Solving for thickness of a film with (11-20) faces: the minimum direct gap of KBrO3 (R3m)

For KBrO3 (R3m), we search for the thickness of a film with (11-20) faces at which the minimum direct gap equals 4.312 eV within 0.020 eV. All runs use r2SCAN+D3(BJ)-ATM in the unnamed code. Runs are possible at 8.9, 11.8, 14.8 and 17.8 Å, and at no other setting.

The first run, at 14.8 Å, gives 4.381 eV. The value is too high. A single run cannot show the direction, so a second run at 11.8 Å follows and gives 4.508 eV. We reverse direction and run at 17.8 Å, which gives 4.311 eV. That is close enough to the target 4.312 eV, and the search ends. It takes three runs in total.